## Volume per atom among crystals of space group P4/nmm

The task is to identify which of 10 crystals of space group P4/nmm has a volume per atom within 0.50 Å³ of 22.10 Å³, calculating the volume per atom with PBE in VASP for one candidate at a time. Already available is the mean atomic mass of every candidate, as shown below.

| candidate | mean atomic mass (u) |
|---|---|
| TiTe2 | 101.0 |
| BeTlMo | 103.1 |
| SiN | 21.0 |
| VH | 26.0 |
| DyMgF | 68.6 |
| MgFe3O | 41.6 |
| WSn | 151.3 |
| ScGaO | 43.6 |
| BaMgPF | 52.9 |
| Li4C | 8.0 |

Earlier results for crystals of space group P4/nmm show that those with a higher mean atomic mass mostly have a larger volume per atom. This guides the choice of candidates.

First, BeTlMo is calculated. Its volume per atom is 16.65 Å³.

Below target, so the search moves to WSn, with a higher mean atomic mass (151.3 u), and obtains 21.79 Å³.

This crystal meets the target of 22.10 Å³, and the search stops here.